### Searching crystals that contain copper for a wanted minimum direct gap

Goal: a minimum direct gap of 1.44 eV, within 0.05 eV, among 12 crystals that contain copper. The minimum direct gap comes from SCAN+rVV10 calculations in VASP, one candidate at a time. Structural relaxation was done beforehand with r2SCAN. The candidates and their known mean atomic masses are:

| candidate | structure | mean atomic mass (u) |
|---|---|---|
| ScCuTe2 | I-42d | 90.9 |
| AlCuSeS | P-4 | 50.4 |
| TiZnCu2Se4 | I-42m | 69.5 |
| CuCNO | P6_3mc | 26.4 |
| CuCSN | P6_3mc | 30.4 |
| ZrZnCu2Se4 | I-42m | 74.9 |
| AlCuSe2 | I-42d | 62.1 |
| CuSeCN | P6_3mc | 42.1 |
| CuBSeS | P-4 | 46.3 |
| VCu3O4 | I-42m | 38.2 |
| YCuTe2 | I-42d | 101.9 |
| CuTeCN | P6_3mc | 54.3 |

For crystals that contain copper, those whose mean atomic mass is higher have mostly had a minimum direct gap that is smaller, according to earlier results. That guides which candidate comes next.

1. The first candidate is AlCuSeS, and its minimum direct gap comes out as 1.86 eV.
2. The result is above the target. I turn to a crystal with a higher mean atomic mass, TiZnCu2Se4 (69.5 u), which gives 0.75 eV.
3. A straight line through the last two results puts the target at a mean atomic mass of about 57.6 u. Of those left, CuTeCN comes nearest (54.3 u). It gives 1.50 eV.
4. The last two results, on a straight line, call for a mean atomic mass near 55.5 u. AlCuSe2 comes closest with 62.1 u and gives 1.42 eV.

With this, the crystal that meets the target of 1.44 eV is found, and the search ends.